Using LDA in the unnamed code, we seek the isotropic strain for which the pressure of GaP (zinc blende) comes to 9.98 GPa, allowing a tolerance of 0.80 GPa. Runs were possible at -3, -2, +0.5, +1 and +2.5 % and at no other settings, which limits the question to these points.

We begin at +0.5 %, which yields −1.31 GPa. The value so far was too low. Because compressing the lattice raises the pressure, the next run used −3 %, which gave 10.06 GPa.

The value is therefore acceptable, and the search concludes after two runs in total. By interpolation between the runs, the setting for exactly 9.98 GPa is about −2.975 %.